To find the biaxial strain in the (001) plane for which the density of BaTiO3 (cubic perovskite) equals 6.122 g/cm³ within 0.006 g/cm³, we run a series of rigid-ion Morse calculations in LAMMPS 22 Jul 2025. The choice is restricted to the settings -2.4, -1.6, -0.8 and 0 %, since runs are possible at these values only.

At 0 %, the starting point, the result is 6.039 g/cm³.

So far the value is too low. Since stretching a crystal usually lowers its density, the next run moves to the side that this points to, with -1.6 %, and gives 6.118 g/cm³. This is close enough to the target of 6.122 g/cm³, within the tolerance, and the search ends after two runs.